The biaxial strain in the (001) plane at which La2Ti2O7 (Fd-3m) reaches a given mean nearest-neighbour distance

For La2Ti2O7 (Fd-3m), the question is which biaxial strain in the (001) plane brings the mean nearest-neighbour distance to 2.090 Å, within 0.001 Å. Runs with MACE-MPA-0 in MACE 0.3.16 settle it. We are restricted to the settings -1, 0, +1 and +2 %, since these are the only ones for which calculations can be run.

At 0 %, the starting point, the result is 2.078 Å.

The value so far is too low. Since stretching a crystal usually moves its atoms apart, the next setting lies on the side that corrects this, and it is +2 %. It gives 2.090 Å.

The target of 2.090 Å is thus met within the tolerance, and the search ends.